## Finding the pressure that gives LiCu2Si (Heusler) a target elastic constant C44

Task: find the pressure at which the elastic constant C44 of LiCu2Si (Heusler) reaches 143 GPa, within 2 GPa. Each run calculates the elastic constant C44 with PBEsol in VASP 6.6.1. Only the settings 0, 5, 10, 15 and 20 GPa are available for runs.

Run 1 at 0 GPa: 106 GPa. Result of the first run, at the edge of the range: too low. The search therefore moves to the only side left and runs 10 GPa, obtaining 133 GPa. A straight line through the last two runs reaches the target at about 13.7 GPa. The nearest available setting, 15 GPa, gives 144 GPa. The result lies within the tolerance of the target, and the search stops after three runs.